**A target shear modulus among crystals of space group Pm-3m**

Which of 12 crystals of space group Pm-3m has a shear modulus of 77.9 GPa, within 4.0 GPa? We calculate the shear modulus candidate by candidate with PET-OMAD-S in UPET 0.3.1.

For each candidate, the volume per atom is known from earlier calculations. The table lists these values.

| candidate | volume per atom (Å³) |
|---|---|
| Li8TeS3 | 16.756 |
| SrCa3S4 | 23.502 |
| Mg8Ge3Sn | 22.446 |
| Sr4Te3S | 33.845 |
| Na4I3Br | 31.341 |
| Al4P3N | 14.251 |
| Te3Se5 | 25.027 |
| Pb4Te3Se | 32.322 |
| Mg4TeS3 | 19.702 |
| YIn3N4 | 13.116 |
| Y3TiN4 | 13.071 |
| CsK3Cl4 | 33.876 |

Among crystals of space group Pm-3m, a larger volume per atom has mostly gone together with a lower shear modulus in earlier results, and the search makes use of this.

We begin with Te3Se5 and find 19.8 GPa. Since the result is too low, we go to a smaller volume per atom: YIn3N4, at 13.116 Å³, gives 100.2 GPa. A straight line through the two latest results points to a volume per atom near 16.420 Å³. Of the candidates left, Li8TeS3 (16.756 Å³) fits best. It gives 25.9 GPa. From a linear estimate through the last two points, the target lies at a volume per atom of about 14.208 Å³. Al4P3N, at 14.251 Å³, comes closest and returns 63.1 GPa. The search ends here without a match. The results so far and the search rule place the wanted volume per atom between 13.116 Å³ and 14.251 Å³, but none of the untried candidates falls in that range. The closest value comes from Al4P3N, at 63.1 GPa.